Which of 17 point defects in crystals that contain magnesium has a maximum gap near the Fermi level of 0.63 eV, within 0.10 eV? We calculate the maximum gap near the Fermi level for one candidate at a time, with PBE in VASP. Earlier calculations give the distance to the site's neighbours of each candidate. The table below lists them.

```json
[
  {"candidate": "Mg5Zn3O8", "crystal structure": "C2/m", "defect": "Ga-doped, cell of 32 atoms", "mean distance to neighbours (Å)": 2.0967},
  {"candidate": "YbMg2BiSb", "crystal structure": "P3m1", "defect": "16.7% K", "mean distance to neighbours (Å)": 3.4129},
  {"candidate": "NaMgAs", "crystal structure": "P4/nmm", "defect": "Ge-doped, cell of 24 atoms", "mean distance to neighbours (Å)": 3.0005},
  {"candidate": "Mg2Zn3O5", "crystal structure": "R3m", "defect": "Cd-doped, cell of 30 atoms", "mean distance to neighbours (Å)": 2.1988},
  {"candidate": "MgZnO2", "crystal structure": "Pmn2_1", "defect": "Li-doped, cell of 32 atoms", "mean distance to neighbours (Å)": 2.0153},
  {"candidate": "MgCdS2", "crystal structure": "R3m", "defect": "Se-doped, cell of 28 atoms", "mean distance to neighbours (Å)": 2.6241},
  {"candidate": "MgSiP2", "crystal structure": "I-42d", "defect": "25% In", "mean distance to neighbours (Å)": 2.5355},
  {"candidate": "CaMgF4", "crystal structure": "I4_1md", "defect": "Cu-doped, cell of 24 atoms", "mean distance to neighbours (Å)": 2.1193},
  {"candidate": "NaMgBO3", "crystal structure": "C2/c", "defect": "Ge-doped, cell of 36 atoms", "mean distance to neighbours (Å)": 1.7704},
  {"candidate": "Mg5ZnO6", "crystal structure": "P2/m", "defect": "Cu-doped, cell of 48 atoms", "mean distance to neighbours (Å)": 2.1595},
  {"candidate": "MgZnW2O8", "crystal structure": "P2", "defect": "Nb-doped, cell of 24 atoms", "mean distance to neighbours (Å)": 2.0289},
  {"candidate": "Mg2B2O5", "crystal structure": "P-1", "defect": "10% N", "mean distance to neighbours (Å)": 1.4163},
  {"candidate": "Mg4Si3SnN8", "crystal structure": "C2", "defect": "Ge-doped, cell of 32 atoms", "mean distance to neighbours (Å)": 1.9032},
  {"candidate": "Mg4SiSnO8", "crystal structure": "F-43m", "defect": "Al-doped, cell of 28 atoms", "mean distance to neighbours (Å)": 1.9891},
  {"candidate": "Mg2Cd2Te3Se", "crystal structure": "Amm2", "defect": "P-doped, cell of 32 atoms", "mean distance to neighbours (Å)": 2.5472},
  {"candidate": "MgZn5O6", "crystal structure": "Cm", "defect": "Ga-doped, cell of 24 atoms", "mean distance to neighbours (Å)": 1.9212},
  {"candidate": "MgZnCdO3", "crystal structure": "P3m1", "defect": "La-doped, cell of 24 atoms", "mean distance to neighbours (Å)": 2.2779}
]
```

For point defects in crystals that contain magnesium, earlier results link distance to the site's neighbours and maximum gap near the Fermi level. Where the distance to the site's neighbours is larger, the maximum gap near the Fermi level is mostly smaller. This helps us pick candidates.

We start with P-doped Mg2Cd2Te3Se. The result is 1.20 eV.

Too high. We need a larger distance to the site's neighbours, so we take Se-doped MgCdS2 (2.6241 Å). It gives 1.77 eV.

The rule of thumb did not work for Se-doped MgCdS2. Its result lies further from the target. The distance to the site's neighbours is only part of the story. We go on. Since the value exceeds the target, Ge-doped NaMgAs was taken next because of its larger distance to the site's neighbours of 3.0005 Å. The result is 0.58 eV.

This is the crystal we want. It took three runs to find it.